Among 16 crystals that contain iridium, the search looks for one whose density comes to 13.16 g/cm³, give or take 0.30 g/cm³, calculating candidates one by one with PBE in the unnamed code. Each candidate comes with a known mean atomic mass, collected in the table below.

```
candidate     structure  mean atomic mass (u)
PtIrSi2          Pmn2_1                110.87
Co4IrSi10          C2/m                 47.25
Al3Ir          P6_3/mmc                 68.29
Pt7IrSi6Ge2          Pm                116.97
Al2Ir            P4/mmm                 82.06
Co2NiCu3Ir2          P2                 93.95
NiPdIr2Si4           Pm                 82.74
NiIr3Si2Ge2        Fmm2                104.60
IrWO5              Amm2                 65.15
PtIr2RuSi8         Pmm2                 75.44
PtIrSiGe             Pm                122.00
Mn2HgIr4Ge         R-3m                144.00
Ni3Cu3Ir2          P2/c                 93.89
Ag2Ir3Ru5          Cmmm                129.78
FeIr3        Cu3Au type                158.13
Co3IrSiGe            Pm                 78.29
```

Past results for crystals that contain iridium suggest that a higher mean atomic mass mostly comes with a higher density. The search leans on that tendency when picking candidates.

The search starts with Ni3Cu3Ir2, which gives 12.51 g/cm³. That is too low, so the next candidate should have a higher mean atomic mass: NiIr3Si2Ge2, with 104.60 u. It gives 12.32 g/cm³. The result for NiIr3Si2Ge2 moved away from the target, against the rule of thumb, so the mean atomic mass is evidently not all that counts. The search goes on. Being too low, the result points towards a higher mean atomic mass, so PtIrSi2 is tried next. Its mean atomic mass is 110.87 u, and it yields 12.38 g/cm³. Since the value is below the target, the search moves to a crystal with a higher mean atomic mass, namely Pt7IrSi6Ge2 (116.97 u), which gives 12.45 g/cm³. Being too low, the result points towards a higher mean atomic mass, so PtIrSiGe is tried next. Its mean atomic mass is 122.00 u, and it yields 12.97 g/cm³. With that, the target of 13.16 g/cm³ is met within the tolerance, and the search has found its crystal after five runs.